Among 11 crystals that contain tellurium, which reaches a band gap of 1.3 eV to within 0.1 eV? VASP calculations with HSE06, one candidate at a time, will tell. Relaxation of the structures had been done earlier, with PBE. Already available for every candidate is its mean atomic mass:

| candidate | structure | mean atomic mass (u) |
|---|---|---|
| Mg2TeS | Cm | 52 |
| Hg2TeSe | P-4m2 | 152 |
| Mg2Zn2Te2SeS | P4mm | 68 |
| Zn4HgTeSe4 | Imm2 | 91 |
| SrMgTeSe | R3m | 80 |
| GeSn2Te3 | P-3m1 | 115 |
| Hg7Te5Se2 | R3m | 157 |
| Ba6SiTeN2 | P-6m2 | 101 |
| Sn5Te3SeS | I4mm | 109 |
| CdSnTeS | R3m | 98 |
| CdPbTe2 | R-3m | 144 |

Among crystals that contain tellurium, a higher mean atomic mass has mostly gone with a smaller band gap in earlier results, and the search uses this.

We start with SrMgTeSe and obtain 2.6 eV. Since that is too high, GeSn2Te3, with a higher mean atomic mass of 115 u, is next. Result: 0.4 eV. A straight line through the last two results gives a target mean atomic mass of about 101 u. Ba6SiTeN2, at 101 u, is the closest one left and yields 0.7 eV. The value falls short of the target, so the next candidate has a lower mean atomic mass. Zn4HgTeSe4, at 91 u, gives 1.3 eV. This crystal matches the target value 1.3 eV, so the search stops after four runs.